Among 10 crystals of space group Cm that contain oxygen, which one has a Debye temperature of 270 K (within 8 K)? We compute candidates singly with SevenNet-0 in SevenNet. We start from the mean nearest-neighbour distance of the candidates, which earlier calculations provide and the following table shows.

```
candidate     mean nearest-neighbour distance (Å)
Mg2Zn3CdO6                                 2.0098
Al2GaInSiO8                                1.8521
Zn3CdO4                                    2.0271
In2Cd3SnO8                                 2.1341
Zn2Al3InO8                                 1.9313
Al3InSn2O8                                 1.9246
Hf2TiVO8                                   1.9146
Zn2CuO3                                    1.9839
HfSiN2O                                    1.7722
Y2Sc2ZrHfO10                               2.1021
```

Earlier results on crystals of space group Cm that contain oxygen guide the search. In that group, crystals whose mean nearest-neighbour distance is larger mostly have a lower Debye temperature.

A first calculation for Zn2CuO3 yields 323 K. That is too high, so we take a crystal with a larger mean nearest-neighbour distance: Zn3CdO4, with 2.0271 Å. It gives 333 K. The rule of thumb fails for Zn3CdO4: its result moves away from the target. The mean nearest-neighbour distance is not all that counts, and the search continues. We need a larger mean nearest-neighbour distance and take Y2Sc2ZrHfO10, with 2.1021 Å. It returns 442 K. Contrary to the rule, Y2Sc2ZrHfO10 lands further from the target, so other factors besides the mean nearest-neighbour distance matter. We continue. Since the value is too high, we choose In2Cd3SnO8, with a larger mean nearest-neighbour distance of 2.1341 Å, and obtain 269 K. That matches the target 270 K within the tolerance, and the search stops at this crystal after four runs.